Question: at which biaxial strain in the (100) plane does Si2GeSnO8 (Imm2) reach a density of 5.339 g/cm³, to within 0.020 g/cm³? The answer comes from SevenNet-l3i5 calculations run in SevenNet 0.13.0. Keep in mind that results exist only at -1.2, 0, +1.2 and +2.4 %.

We start at +2.4 %, which gives 5.241 g/cm³. So far the result is too low. We know that stretching a crystal usually lowers its density, so the search moves to +1.2 %. That run gives 5.341 g/cm³. That counts as a match for the target, and the search ends here after two runs.